At which biaxial strain in the (001) plane does the strain normal to the plane of AgAuPt2 (P2/m) come to 1.5 %, to within 0.1 %? Calculations with PBE in CP2K 2026.2 are used to find out. Calculations are available only at the following settings: -1.5, -0.75, +0.75 and +1.5 %.

Run 1 at −0.75 % gives 0.7 %. A crystal that is stretched in a plane usually gets thinner across it, and the value so far is too low. The next run accordingly uses −1.5 % and yields 1.5 %. This meets the target: at −1.5 % the value is 1.5 %, after two runs in total.